The question here is which pressure brings the minimum direct gap of LiCl (rock salt) to 6.870 eV within 0.020 eV. It is answered with LDA calculations in Elk. The crystal structures had been relaxed with PBEsol before these calculations. The choice is limited to 0, 2.5, 5 and 7.5 GPa, because runs were possible only at these settings.

At 0 GPa, the first calculation gives 6.227 eV. With the first run at the limit of the range and its value too low, only the settings on the far side were left to try. 2.5 GPa came next and gave 6.625 eV. A linear estimate based on the last two runs points to about 4.0 GPa. We therefore run at 5 GPa, the closest available setting, and obtain 6.871 eV. The run at 5 GPa gives 6.871 eV, which meets the target of 6.870 eV. In total, three runs were needed.

The following table gives every run from this section in the order of calculation.

| pressure (GPa) | minimum direct gap (eV) |
|---|---|
| 0 | 6.227 |
| 2.5 | 6.625 |
| 5 | 6.871 |